## Search over biaxial strain in the (001) plane for a target mean nearest-neighbour distance of Ti2N (rutile)

The question addressed is at which biaxial strain in the (001) plane the mean nearest-neighbour distance of Ti2N (rutile) reaches 1.9667 Å, within 0.0020 Å. This is answered by GFN1-xTB calculations in tblite. Calculations can be carried out only at the following settings: -2.4, -1.6, -0.8 and 0 %.

A first run was made at 0 %, giving 2.0149 Å. It is known that stretching a crystal usually moves its atoms apart. As the current value is too high, -0.8 % is chosen for the next run, and a value of 1.9985 Å is obtained.

Drawing a straight line through the last two results gives about -2.35 % for the target. At -2.4 %, the nearest setting available, 1.9670 Å was found. As the target is reached within the tolerance, the search is stopped. Three runs were made in all.

All completed runs are given in the following table, listed in the order in which they were made.

| strain (%) | mean nearest-neighbour distance (Å) |
|---|---|
| 0 | 2.0149 |
| -0.8 | 1.9985 |
| -2.4 | 1.9670 |